Among 12 crystals that contain gallium, one with a band gap of 1.12 eV (within 0.10 eV) is sought. Candidates are calculated one after the other with LAK in VASP 6.6.1. The structures used were not relaxed with the present method but had been relaxed earlier with r2SCAN.

Already known for each candidate is the mean atomic mass, as listed here:

| candidate | structure | mean atomic mass (u) |
|---|---|---|
| GaInP2 | Pmn2_1 | 61.62 |
| AgGaS2 | P-4m2 | 60.43 |
| Ga2InN3 | I-4m2 | 49.38 |
| GaInAg2S4 | I-42m | 66.07 |
| GaAlN2 | R3m | 31.18 |
| SrAl2GaAs | P3m1 | 57.25 |
| GaCuS2 | P6_3/mmc | 49.35 |
| AlGaCdTe4 | I-4 | 102.79 |
| Al2GaBiAs2 | I-4m2 | 80.42 |
| ScGaAu | P6_3mc | 103.88 |
| AlGaInAs3 | P6_3mc | 72.72 |
| GaHO2 | Pmn2_1 | 25.68 |

The choice was guided by a trend seen in earlier results for crystals that contain gallium: a higher mean atomic mass mostly comes with a smaller band gap.

1. A first calculation for GaAlN2 yields 3.64 eV.
2. The value is too high. A candidate with a higher mean atomic mass, Al2GaBiAs2 at 80.42 u, was calculated next and yields 0.94 eV.
3. From a straight line through the two most recent results, a mean atomic mass of about 77.14 u is expected to meet the target. AlGaInAs3, with 72.72 u, is nearest among those left and yields 0.98 eV.
4. A linear estimate from the last two results places the target near a mean atomic mass of 45.77 u. The closest remaining candidate is GaCuS2, at 49.35 u, which gives 1.06 eV.

This is therefore the crystal that was being looked for, with the target of 1.12 eV met within tolerance.